The task is to identify which of 11 crystals of space group P3m1 has an effective hole mass of 0.280 mₑ within 0.010 mₑ. Candidates are calculated one after another with WC, using GPAW 26.7.0. The geometries were not relaxed in these calculations but had been optimized earlier with r2SCAN.

The minimum direct gap of each candidate, known from earlier calculations, is listed in the following table.

| candidate | minimum direct gap (eV) |
|---|---|
| Al2Ga6AsP7 | 1.268 |
| GaIn5P6 | 0.387 |
| Ga3InP4 | 0.827 |
| GaB2SbP2 | 0.532 |
| Cd2Pb2Te3Se | 1.243 |
| Ga3In3AsP5 | 0.522 |
| AlB2SbP2 | 0.658 |
| Zn2HgS3 | 0.342 |
| Ga3InN4 | 0.671 |
| MgZn2SeS2 | 1.562 |
| ZnPbTeSe | 0.950 |

In earlier results for crystals of space group P3m1, the minimum direct gap and the effective hole mass mostly increase together. This relation, limited to crystals of space group P3m1, served as a guide in the search.

A first calculation is performed for Cd2Pb2Te3Se and yields an effective hole mass of 0.939 mₑ. As the value exceeds the target, a candidate with a smaller minimum direct gap is chosen, namely Zn2HgS3 (0.342 eV), which yields 0.284 mₑ. This is within the tolerance of the target, 0.280 mₑ, and this crystal is therefore identified as the one sought. The search ended after two runs.